This section searches for the pressure that gives MoSiC2 (P3m1) a density of 5.549 g/cm³, with a tolerance of 0.020 g/cm³. All runs use r2SCAN, as implemented in the unnamed code. Calculations are available only at 0, 4, 8, 12 and 16 GPa.

At 4 GPa, the first run yields 5.417 g/cm³. So far the value is too low. The next setting, 12 GPa, is chosen on the side indicated by the fact that pressure raises the density, and it gives 5.588 g/cm³. The target lies between the results at 4 GPa and 12 GPa, so the next run is at 8 GPa, between the two. It gives 5.505 g/cm³. None of the available settings gives a result within the tolerance. The target 5.549 g/cm³ lies between the results of the neighbours 8 GPa and 12 GPa. The closer one is 12 GPa, at 5.588 g/cm³. A linear estimate places the target at about 10.1 GPa.